At which pressure does the band gap of W4SeS7 (P3m1) reach 1.07 eV, within 0.01 eV? This is answered by calculations with HSE06@PBE in GPAW 26.7.0. Structural relaxation preceded the calculations and was done with PBE+D3(BJ). Only the settings 0, 0.5, 1 and 2 GPa can be computed.

The first run, at 0.5 GPa, gives 1.17 eV. This is too high. One run does not show which direction to take, so a second run is made at 0 GPa, giving 1.20 eV. A straight line through the last two points puts the target near 2.17 GPa. We run at 2 GPa, the nearest available setting, and obtain 1.07 eV. Since this value is within the tolerance, no further run is needed. In total, the search took three runs.